Which of 13 films that contain oxygen reaches an ionisation energy of 7.981 eV within 0.100 eV? I address this with PBE+D3 calculations in CP2K, one candidate after another.

The mean nearest-neighbour distance of each candidate is known from earlier calculations and is listed in the table below.

```
candidate      crystal structure                    film  mean nearest-neighbour distance (Å)
SiGeO4(010)                   Pc                  10.2 Å                               1.6547
SnO2(0001)                P3_221                   8.3 Å                               1.9759
ZnCd3O4(010)                C2/m                   4.9 Å                               2.0501
MgZnO2(110)                    –  8 Å, Zn at the surface                               2.1200
TeO2(001)               P4_32_12                   7.4 Å                               1.9671
GeO2(001)               P4_12_12                   7.2 Å                               1.7280
LaLuO3(11-20)               P3m1                   7.5 Å                               2.1908
Cd2As2O7(110)               C2/m                  11.1 Å                               1.8163
AlNO4(100)                  P2_1                  11.6 Å                               1.4342
Bi2SO2(100)               I4/mmm                   3.8 Å                               2.3047
GeSnO4(010)                 Cmmm                   6.6 Å                               1.9473
Al2O3(100)                  C2/m                  11.6 Å                               1.7948
MgO(001)                       –  8 Å, Mg at the surface                               2.0810
```

Among films that contain oxygen, a larger mean nearest-neighbour distance has mostly gone with a lower ionisation energy in earlier results, and I rely on this to choose among the candidates.

A first calculation for MgO(001) yields 5.367 eV. Too low. A crystal with a smaller mean nearest-neighbour distance comes next, namely SiGeO4(010) at 1.6547 Å, which gives 7.981 eV. This crystal is the one sought, as its value is close enough to 7.981 eV to meet the tolerance.